## ZnCdTeSe (Pmm2): adjusting strain along [010] under uniaxial stress to reach a chosen density

Goal: find the strain along [010] under uniaxial stress at which the density of ZnCdTeSe (Pmm2) reaches 5.722 g/cm³, within 0.005 g/cm³. We run Stillinger-Weber calculations in LAMMPS. We can run the calculations only at -2, -1, 0, +1 and +2 %.

Starting point 0 %. Result: 5.696 g/cm³.

We know that stretching a crystal usually lowers its density. With the value too low, the next setting is -1 %, and it returns 5.720 g/cm³.

The result falls within the tolerance, and the search ends.